A search among crystals that contain cobalt for a given Debye temperature

To find a crystal among 14 crystals that contain cobalt whose Debye temperature equals 546.3 K within 8.0 K, we calculated the Debye temperature candidate by candidate using PET-OMat-S in UPET 0.3.1. Earlier calculations provide the volume per atom for each candidate, and these values are collected in the following table.

| candidate | volume per atom (Å³) |
|---|---|
| Al5Co2Pt3 (C2/m) | 13.6 |
| VCo2WSi2 (Pmc2_1) | 12.3 |
| CoNi4Pd5 (P-6m2) | 13.3 |
| Nb3Co (Pm-3n) | 16.5 |
| TaCoCu (Cmcm) | 13.2 |
| Co2Ni3 (Immm) | 10.8 |
| Fe2CoPt (P2/m) | 12.7 |
| CoNi2RhRu (Cm) | 12.1 |
| ZrInFeCo (F-43m) | 15.4 |
| MnCo2Pd (P4mm) | 12.6 |
| AlCo5Si4 (P4/mmm) | 11.0 |
| CoCu5Pt (Cm) | 12.4 |
| Mn2CoNi (Pmmm) | 10.6 |
| Th3Co3SnPb2 (Amm2) | 22.0 |

Earlier results for crystals that contain cobalt show that those with a larger volume per atom mostly have a lower Debye temperature, and this trend guided the choice among the candidates.

We began with VCo2WSi2, for which the calculation yields 529.0 K. As the value lies below the target, the search continued with CoNi2RhRu, which has a smaller volume per atom of 12.1 Å³ and gives 454.7 K. The result for CoNi2RhRu did not follow the expected trend and moved away from the target, a reminder that the volume per atom is not all that matters. The search went on from there. As the value lies below the target, the search continued with Mn2CoNi, which has a smaller volume per atom of 10.6 Å³ and gives 545.1 K. Its value matches the target of 546.3 K within the tolerance, so this is the crystal that was sought.